We have 16 crystals of three elements and want one whose mean nearest-neighbour distance is 2.375 Å, give or take 0.040 Å. The mean nearest-neighbour distance is calculated with mBEEF in VASP 6.6.1, one candidate at a time.

Each candidate's mean atomic mass is known in advance, and the list is below.

```json
[
  {"candidate": "SrWS4", "structure": "I4_1/a", "mean atomic mass (u)": 66.6},
  {"candidate": "Ti2RuMo2", "structure": "I4/mmm", "mean atomic mass (u)": 77.7},
  {"candidate": "Ta2Al3Cu", "structure": "R-3m", "mean atomic mass (u)": 84.4},
  {"candidate": "MnNi4Ge3", "structure": "Im-3m", "mean atomic mass (u)": 63.4},
  {"candidate": "MgZnSe2", "structure": "P-4m2", "mean atomic mass (u)": 61.9},
  {"candidate": "Al10WMo", "structure": "P312", "mean atomic mass (u)": 45.8},
  {"candidate": "TaAl2W5", "structure": "P-4m2", "mean atomic mass (u)": 144.3},
  {"candidate": "InAgO2", "structure": "R-3m", "mean atomic mass (u)": 63.7},
  {"candidate": "Al2GaP3", "structure": "I-4m2", "mean atomic mass (u)": 36.1},
  {"candidate": "LuVO4", "structure": "I4_1/a", "mean atomic mass (u)": 48.3},
  {"candidate": "BaSr2O3", "structure": "Cmcm", "mean atomic mass (u)": 60.1},
  {"candidate": "GdGaO3", "structure": "cubic perovskite", "mean atomic mass (u)": 55.0},
  {"candidate": "SiGeO4", "structure": "I-4", "mean atomic mass (u)": 27.5},
  {"candidate": "LaScSe3", "structure": "Pnma", "mean atomic mass (u)": 84.2},
  {"candidate": "LaYSe3", "structure": "Pnma", "mean atomic mass (u)": 92.9},
  {"candidate": "Al2W5Mo", "structure": "P-4m2", "mean atomic mass (u)": 133.6}
]
```

For crystals of three elements, past results suggest that a larger mean nearest-neighbour distance usually comes with a higher mean atomic mass. We pick candidates with that in mind.

1. First up is TaAl2W5, with a mean nearest-neighbour distance of 2.547 Å.
2. To bring the value down to the target, we chose a crystal with a lower mean atomic mass, namely Al2W5Mo at 133.6 u. The result is 2.533 Å.
3. Too high. Going to a lower mean atomic mass, we tried LaYSe3 (92.9 u) and got 2.857 Å.
4. The result for LaYSe3 moved away from the target, against the rule of thumb, so the mean atomic mass is not all that matters. We carry on with the search. To bring the value down to the target, we chose a crystal with a lower mean atomic mass, namely LuVO4 at 48.3 u. The result is 1.823 Å.
5. A linear estimate from the last two results points to a mean atomic mass near 72.1 u. The nearest remaining candidate is SrWS4 (66.6 u), which gives 2.341 Å.

So this is the crystal we were looking for, and the search ends after five runs.